Search among 10 crystals that contain silicon for a minimum direct gap of 1.336 eV within 0.200 eV, calculating one candidate at a time with PBE+D3 in CP2K 2026.2. Structures were relaxed beforehand with PBE.

Mean atomic mass, already known, for each candidate:

```
candidate  structure  mean atomic mass (u)
Si3Ge3N8        Imm2                  29.6
SiO2          I4/mmm                  20.0
Si2CN4          Aea2                  17.7
ZnSiN2        Pna2_1                  30.4
Cd4SiGeO8        I-4                  48.5
ZnSiN2          P3m1                  30.4
SnSiO4            C2                  35.1
SiO2          P3_121                  20.0
Si3SnO8           C2                  27.6
SiO2          Pna2_1                  20.0
```

For crystals that contain silicon, earlier results link a higher mean atomic mass mostly to a smaller minimum direct gap, which guides the next choice.

Run 1 is ZnSiN2 (Pna2_1), with minimum direct gap at 3.487 eV.

To bring the result down, SnSiO4 was tried, having a higher mean atomic mass of 35.1 u. It gives 2.897 eV.

The last two results, joined by a straight line, reach the target at a mean atomic mass of approximately 47.5 u. The next candidate is therefore Cd4SiGeO8 (48.5 u), giving 1.371 eV.

This crystal lies within tolerance of the target, and the search is complete.